At which pressure does the width of the top valence band of BP (zinc blende) come to 6.3 eV, within 0.1 eV? We run r2SCAN calculations in the unnamed code to find out. At present the workflow accepts just the settings 0, 4.2, 18 and 60 GPa.

Our first run uses 0 GPa and returns 5.7 eV. At the outermost setting the first run gives a value that is too low. The remaining candidates all lie on one side, and the next run, with 18 GPa, gives 6.3 eV. The result matches 6.3 eV within the tolerance, and the search stops after two runs.